This report covers a search for the biaxial strain in the (001) plane that gives TiO2 (C2/m) a volume per atom of 11.974 Å³ within 0.020 Å³, based on SevenNet-0 calculations in SevenNet. Only -3, -2, -1 and 0 % are available as settings for the runs.

The first run, at 0 %, gives 12.220 Å³. The result so far is too high, and stretching a crystal usually gives it more volume. On that basis the search continues with -1 %, which returns 12.091 Å³. Fitting a straight line to the last two results puts the target near -1.9 %. A run at -2 %, the nearest available setting, yields 11.979 Å³. This agrees with the target within tolerance, which ends the search.